Screening crystals of three elements for a set bulk modulus

The task is to find, among 11 crystals of three elements, a crystal with a bulk modulus of 46.77 GPa give or take 6.00 GPa. We work through the candidates one by one, using rSCAN in GPAW. Earlier calculations give us a starting point: the volume per atom of each candidate, shown in the table below.

\begin{tabular}{lrr}
\hline
candidate & structure & volume per atom (Å³) \\
\hline
Al4AsP3 & I-42m & 21.046 \\
Sr3PbO & Pm-3m & 27.659 \\
NaLiS & half-Heusler & 19.653 \\
NaLi3I4 & Pm-3m & 29.235 \\
TiNiGe & half-Heusler & 14.727 \\
RbKTe & half-Heusler & 48.895 \\
YAlN2 & P4/mmm & 12.004 \\
LiZnP & half-Heusler & 15.463 \\
TiPdGe & half-Heusler & 17.217 \\
TiNiSn & half-Heusler & 17.087 \\
LiZnAs & half-Heusler & 17.180 \\
\hline
\end{tabular}

Among crystals of three elements, a larger volume per atom usually goes with a lower bulk modulus, according to earlier results. This helps us decide which candidate to try next.

1. First up is RbKTe. Its bulk modulus is 13.15 GPa.
2. Too low. The next candidate should have a smaller volume per atom, so we pick NaLi3I4, with 29.235 Å³, and get 19.40 GPa.
3. That is too low, so next we take a crystal with a smaller volume per atom: Sr3PbO, whose volume per atom is 27.659 Å³. It gives 45.85 GPa.

This is the crystal we were looking for.